Among 12 crystals of space group I-4 that contain arsenic, we are looking for one whose Young's modulus is 60.59 GPa, to within 2.00 GPa. Each candidate is calculated in turn with PET-MAD-S 1.6 in UPET 0.3.1. For each candidate, the formation energy is already known from earlier calculations. The values are collected in the following table.

| candidate | formation energy (eV/atom) |
|---|---|
| ZnCdPb2As4 | -0.09 |
| Mg2GeSnAs4 | -0.37 |
| Al4GaAs5 | -0.58 |
| Zn2GeSnAs4 | -0.24 |
| Be2SiSnAs4 | -0.26 |
| GaIn4As5 | -0.39 |
| ZnCdSnPbAs4 | -0.15 |
| BeSn2PbAs4 | -0.02 |
| BeCuSn2As4 | -0.12 |
| TaZn2BAs4 | -0.03 |
| ZnCdSn2As4 | -0.22 |
| ZnCdSi2As4 | -0.23 |

We can use what earlier results tell us about crystals of space group I-4 that contain arsenic. In these, the ones with a higher formation energy mostly have a lower Young's modulus, and this steers the search. The search opens with Mg2GeSnAs4, whose calculated Young's modulus is 65.21 GPa. Too high. The next candidate should have a higher formation energy, so we pick Be2SiSnAs4, with -0.26 eV/atom, and get 119.14 GPa. The result for Be2SiSnAs4 moved away from the target, against the rule of thumb, so formation energy is not all that matters. The search goes on. We are too high, which points to a crystal with a higher formation energy. With -0.02 eV/atom, BeSn2PbAs4 fits, and it gives 11.24 GPa. Drawing a straight line through the last two results, we expect the target near a formation energy of -0.13 eV/atom. The closest remaining candidate is BeCuSn2As4, at -0.12 eV/atom, which gives 77.13 GPa. A straight line through the last two results puts the target at a formation energy of about -0.09 eV/atom. Of the candidates left, ZnCdPb2As4 comes nearest (-0.09 eV/atom), and it gives 60.98 GPa. This is the crystal we were looking for.